# Finding the biaxial strain in the (001) plane that gives Si (diamond) the wanted maximum zone-centre phonon frequency without LO shift

For Si (diamond), I'm looking for the biaxial strain in the (001) plane that gives a maximum zone-centre phonon frequency without LO shift of 521.1 cm⁻¹ ± 0.9 cm⁻¹, using PBEsol in ABINIT 10.8.3. For this check, the available settings are -2.25, -1.5, -0.75 and 0 %, so the answer has to come from one of those.

The first calculation, at -0.75 %, gives 515.3 cm⁻¹. The value is below the target, but one run says nothing about the slope. A second run at -1.5 % gives 521.1 cm⁻¹. That is within the tolerance, so the search stops here.